# Searching crystals of the CdI2 type for a chosen Fermi velocity

Our task is to find a crystal. It should have a Fermi velocity of 3.080 ×10⁵ m/s, within 0.090 ×10⁵ m/s. The candidates are 9 crystals of the CdI2 type, and we calculate them one by one with LDA (VWN) in FLEUR. Before these calculations, the structures were relaxed. The method used for that step was r2SCAN+D3(BJ). Before starting, look at the mean atomic mass. The table gives it for all candidates.

<table>
<tr><th>candidate</th><th>mean atomic mass (u)</th></tr>
<tr><td>IrTe2</td><td>149.1</td></tr>
<tr><td>TiS2</td><td>37.3</td></tr>
<tr><td>TaS2</td><td>81.7</td></tr>
<tr><td>CoO2</td><td>30.3</td></tr>
<tr><td>TiTe2</td><td>101.0</td></tr>
<tr><td>MgSe2</td><td>60.7</td></tr>
<tr><td>TiSe2</td><td>68.6</td></tr>
<tr><td>HfTe2</td><td>144.6</td></tr>
<tr><td>VS2</td><td>38.4</td></tr>
</table>

Earlier work on crystals of the CdI2 type gives us a hint. If the mean atomic mass is higher, the Fermi velocity is mostly higher as well. We follow this hint when choosing.

1. First we calculate TaS2. The result is 5.058 ×10⁵ m/s.
2. The target is lower than this. We move to a crystal with a lower mean atomic mass. That is CoO2, at 30.3 u. The result is 1.586 ×10⁵ m/s.
3. By a straight line through the last two points, the target lies near 52.4 u in mean atomic mass. MgSe2 (60.7 u) is nearest and gives 4.004 ×10⁵ m/s.
4. A straight line through the last two results puts the target at a mean atomic mass of about 49.1 u. Of the remaining candidates, VS2 comes nearest (38.4 u), and it gives 3.139 ×10⁵ m/s.

So this crystal matches the target of 3.080 ×10⁵ m/s. We can stop the search now.